# On the strain along [001] under uniaxial stress required for a prescribed mean nearest-neighbour distance of InNi2Sb (Pmn2_1)

At which strain along [001] under uniaxial stress does the mean nearest-neighbour distance of InNi2Sb (Pmn2_1) attain 2.5889 Å, within a tolerance of 0.0009 Å? This question is addressed by CHGNet 0.3.0 calculations in the chgnet package. The set of settings at which runs were possible comprises -4.5, -3, -1.5 and 0 % and no others.

A first calculation is made at 0 %, giving 2.5749 Å. A result that is too low at the outermost setting leaves only one direction open. The subsequent run therefore used -3 %, for which the value was 2.5890 Å. The value thus meets the target of 2.5889 Å within the stated tolerance, and the search ends here after two runs. An interpolation between the calculated points places exactly 2.5889 Å at about -2.98 %.